### The pressure that gives ScAl2 (cubic Laves) a chosen volume per atom

The search varies the pressure until the volume per atom of ScAl2 (cubic Laves) matches 16.786 Å³ within 0.070 Å³, using PBEsol in VASP 6.6.1. Runs are possible at 0, 3, 6 and 9 GPa only.

Starting at 0 GPa, the calculation gives 17.788 Å³. The value so far is too high. Since pressure lowers the volume per atom, the search moves to 3 GPa, which gives 17.254 Å³. The last two runs, joined by a straight line, point to about 5.6 GPa. The search takes 6 GPa, the nearest available, and obtains 16.790 Å³. This result is close enough to 16.786 Å³, and the search ends after three runs.